## KLaHfTiO6 (F-43m): setting the minimum direct gap by pressure

At which pressure does the minimum direct gap of KLaHfTiO6 (F-43m) reach 2.48 eV, within 0.01 eV? We answer this with revPBE calculations in SIESTA. Structure relaxation was done earlier, with r2SCAN. Runs are only possible at the settings 0, 2, 4, 6 and 8 GPa.

The first run, at 6 GPa, gives 2.45 eV. The result lies below the target. To find the direction, a second run at 4 GPa follows, giving 2.43 eV.

From a linear estimate the target lies at about 9.0 GPa. Running at the nearest setting, 8 GPa, yields 2.47 eV. This meets the target of 2.48 eV within tolerance, and the search ends after three runs in total.